Objective: identify which of 13 single layers has an electron affinity of 1.597 eV, within 0.070 eV. The electron affinity is calculated with PBE0@PBE in GPAW, one candidate at a time. Structures: relaxed in advance with PBE, not with the method used for these values.

For each candidate, band gap is already available from earlier calculations:

\begin{tabular}{lr}
\hline
candidate & band gap (eV) \\
\hline
BiSb5Te9 & 1.6 \\
ZnO & 3.2 \\
Hf2Se3S & 2.1 \\
Bi3SbTe2Se4 & 2.0 \\
Sb2TeSe2 & 1.8 \\
Sb4Te2Se3S & 1.4 \\
BiSb5S9 & 1.7 \\
CdI2 & 4.1 \\
Mo3Te2Se4 & 2.4 \\
BiSb5Se9 & 1.5 \\
CaBr2 & 7.3 \\
Sb4SeS5 & 1.7 \\
Sb2Te3 & 1.8 \\
\hline
\end{tabular}

For single layers, earlier results show that those with a larger band gap mostly have a smaller electron affinity. The next candidate is chosen on this basis.

Candidate 1: BiSb5Te9. Result: 4.009 eV.

To bring the value down, a crystal with a larger band gap is taken: CaBr2, at 7.3 eV. Its result is 1.610 eV.

This is the crystal sought, and the search ends.